### Finding the biaxial strain in the (001) plane that gives CsCSN (Pnma) the strain normal to the plane we want

Here we're looking for the biaxial strain in the (001) plane that gives CsCSN (Pnma) a strain normal to the plane of -0.41 %, within 0.07 %. The calculations are done with PBEsol in Quantum ESPRESSO. The runs are limited to -1, -0.5, +0.5 and +1 %, with nothing in between.

First try: +1 %, which gives -0.63 %. We know that a crystal that is stretched in a plane usually gets thinner across it. With the current value too low, the sensible next step is -0.5 %, and that gives 0.38 %. If you draw a straight line through the last two points, it reaches the target near +0.67 %. So we go to +0.5 %, the closest available, and get -0.28 %. No available setting hits the target. The results for +0.5 % and +1 %, which are next to each other, lie on either side of -0.41 %, but both fall outside the tolerance. The closest is +0.5 %, with -0.28 %. Linear interpolation between them gives about +0.69 %.